The volume per atom of InSb (zinc blende) is to be brought to 34.55 Å³, within 0.03 Å³, by adjusting the strain along [111] under uniaxial stress. Each setting is calculated with PBEsol using ABINIT 10.8.3. Calculations are available only at the following settings: -1.6, -0.8, 0, +0.8 and +1.6 %.

Starting at 0 %, the result is 34.69 Å³. Because stretching a crystal usually gives it more volume, a value that is too high points the search towards -1.6 %, where the result is 34.41 Å³.

Drawing a straight line through the last two results gives about -0.80 % for the target. The run is made at -0.8 %, the nearest available setting, and yields 34.56 Å³. This value is acceptable, being within the tolerance, and the search concludes with three runs in all.